Finding the biaxial strain in the (100) plane that gives GeSiC2 (P-4m2) a chosen strain normal to the plane

For GeSiC2 (P-4m2), which biaxial strain in the (100) plane gives a strain normal to the plane of 0.4 %? Within 0.1 % is close enough. Calculations with PBEsol in VASP will tell. Bear in mind that the runs are limited to -2, -1, +1 and +2 %.

The first run is at +2 %. It gives -0.6 %. The result so far is too low. Physics gives a guide here: a crystal that is stretched in a plane usually gets thinner across it. Following it, we choose +1 % and obtain -0.3 %. A straight line through the last two runs reaches the target at about -1.3 %. The nearest setting available is -1 %. It gives 0.4 %. That lies within the tolerance. The search is complete after three runs.

For reference, the runs are set out below in the order in which they were done.

| strain (%) | normal strain (%) |
|---|---|
| 2 | -0.6 |
| 1 | -0.3 |
| -1 | 0.4 |